For CaPtB2O6 (R-3), the biaxial strain in the (10-10) plane is sought at which the minimum direct gap equals 2.302 eV to within 0.006 eV. The calculations employ PBE and were run in VASP 6.6.1. The available settings are limited to 0, +0.5, +1 and +1.5 %, and calculations at intermediate values are not possible.

The initial run was made at 0 % and produced 2.379 eV. The first run used the setting at one end of the range, and its value came out too high. That leaves only the settings on one side, so +1 % is tried next. It gives 2.320 eV.

A straight line through the last two runs reaches the target at about +1.31 %. The nearest available setting is +1.5 %, which gave 2.289 eV. The search ends without a setting that satisfies the tolerance. The target of 2.302 eV falls between the results for the adjacent settings +1 % and +1.5 %, and both remain outside the tolerance. Of these, +1.5 % comes closest, giving 2.289 eV. A straight line between the two results would reach the target at about +1.29 %.

All of the runs discussed in this section are collected below in chronological order.

| strain (%) | minimum direct gap (eV) |
|---|---|
| 0 | 2.379 |
| 1 | 2.320 |
| 1.5 | 2.289 |